## Value of biaxial strain in the (001) plane giving a required mean nearest-neighbour distance for NbCo4Mo (F-43m)

For NbCo4Mo (F-43m), the biaxial strain in the (001) plane is varied until the mean nearest-neighbour distance is 2.412 Å within 0.004 Å. All runs use SevenNet-0 in SevenNet 0.13.0. The available settings are limited to -3.6, -2.4, -1.2 and 0 %.

The search starts at -1.2 %, with a result of 2.468 Å. The value so far is too high. Since stretching a crystal usually moves its atoms apart, the next run uses -2.4 %, which gives 2.440 Å. A linear estimate through the last two results gives about -3.6 %. Nearest available is -3.6 %: 2.413 Å. This is within the tolerance. The search is complete after three runs.